The task: find, among 14 crystals that contain magnesium, a crystal whose minimum direct gap comes within 0.10 eV of 2.81 eV. VASP computes one candidate after the other with r2SCAN. A prior relaxation with PBEsol fixes the crystal structures used here. The mean atomic mass of every candidate is already known, as the table below lists.

```
candidate	structure	mean atomic mass (u)
MgZnO2	Pc	30
Mg3Al2O6	R3m	20
Mg3SeS2	Immm	36
Mg2SiSnO6	R3	29
MgSnO3	R32	38
Mg2ZrHfO6	P4/mmm	41
Mg2HfSnO6	P4/mmm	44
Mg4PbTe4Se	R3m	89
MgZnO2	R-3m	30
MgTiO3	R-3c	24
MgPb2Se2S	Cmc2_1	105
MgF2	P6_3/mmc	21
Sr2MgTeO6	C2/m	42
MgIn2O4	spinel	45
```

Earlier results for crystals that contain magnesium show that those with a higher mean atomic mass mostly have a smaller minimum direct gap. This trend guides the choice of candidates. First up is MgPb2Se2S, yielding 1.39 eV. The result falls short. The next candidate, Mg4PbTe4Se, has a lower mean atomic mass of 89 u and yields 1.87 eV. Too low. We turn to MgIn2O4, whose mean atomic mass is lower at 45 u, and obtain 2.58 eV. That is too low, so we pick a crystal with a lower mean atomic mass: Mg2ZrHfO6, with 41 u. It gives 1.80 eV. Here the rule of thumb fails: Mg2ZrHfO6 lands further from the target, and the mean atomic mass proves only a rough guide. The search continues. Since the value lies below the target, we choose MgTiO3 for its lower mean atomic mass, 24 u. Its result is 2.87 eV. With that, the search finds its crystal and ends.